Dependence of the volume per atom of Ni4SiGe3 (Pm) on strain along [010] under uniaxial stress

At which strain along [010] under uniaxial stress does the volume per atom of Ni4SiGe3 (Pm) come to 12.88 Å³, within a tolerance of 0.01 Å³? This is established through calculations with r2SCAN using VASP. The set of permitted settings comprises -2, -1, 0, +1 and +2 % and nothing beyond these.

An initial calculation at 0 % yields 12.94 Å³. The result so far is too high. The relation that stretching a crystal usually gives it more volume determines the side on which the search continues, and the calculation at -2 % yields 12.87 Å³. This value lies within the tolerance, and the search concludes. Interpolation between the runs places the exact value of 12.88 Å³ at about -1.71 %.